We want to know at which biaxial strain in the (010) plane the mean nearest-neighbour distance of Ti2SiGe (Pmma) comes to 2.581 Å, give or take 0.001 Å. The calculations were done with PBEsol in GPAW 26.7.0. I should say that runs are possible at -1, 0, +1 and +2 % and at nothing in between.

The first run, at 0 %, gave 2.577 Å.

Up to now the value is too low. It is known that stretching a crystal usually moves its atoms apart. Following that, the search moves on to +1 %, where the result is 2.581 Å. This result is close enough to 2.581 Å, so no further runs are needed. The search took two runs in total.